# Searching films that contain indium for a target electron affinity

Question: which of 11 films that contain indium reaches an electron affinity of 5.20 eV, within 0.08 eV? I answer it one calculation at a time, with WC in GPAW 26.7.0. The geometries come from an earlier PBEsol relaxation. The band gap of every candidate is already known from earlier calculations. I list them here.

| candidate | crystal structure | film | band gap (eV) |
|---|---|---|---|
| In3SbAsP(010) | Imm2 | 10.9 Å | 0.55 |
| Ga2InP3(010) | Imm2 | 5.9 Å | 0.18 |
| AlIn3P4(11-20) | P3m1 | 10.2 Å | 1.47 |
| In2Tl3I5(110) | – | 15 Å, In at the surface | 0.90 |
| ScAlInN3(010) | Imm2 | 8.9 Å | 1.60 |
| GaInSb2(11-20) | P3m1 | 4.5 Å | 1.32 |
| Ga3InSbAs3(010) | Cm | 4.2 Å | 1.42 |
| GaIn2As2P(010) | Cm | 6.2 Å | 0.42 |
| YGa2InN4(010) | – | 12 Å, Y at the surface | 0.76 |
| AlGaInP3(11-20) | P3m1 | 5.9 Å | 0.53 |
| GaIn2P3(010) | Imm2 | 18.2 Å | 1.01 |

I rely on a trend seen in earlier results for films that contain indium: a larger band gap usually means a smaller electron affinity. AlGaInP3(11-20) comes first. It gives 4.91 eV. Below target. The next choice is GaIn2As2P(010), with a smaller band gap of 0.42 eV, giving 4.59 eV. GaIn2As2P(010) went the wrong way, contrary to the rule of thumb. The band gap does not decide everything. The search goes on. Since the target is undershot, the next candidate is Ga2InP3(010), whose band gap is smaller at 0.18 eV, and it returns 5.18 eV. So this is the one, and I stop here.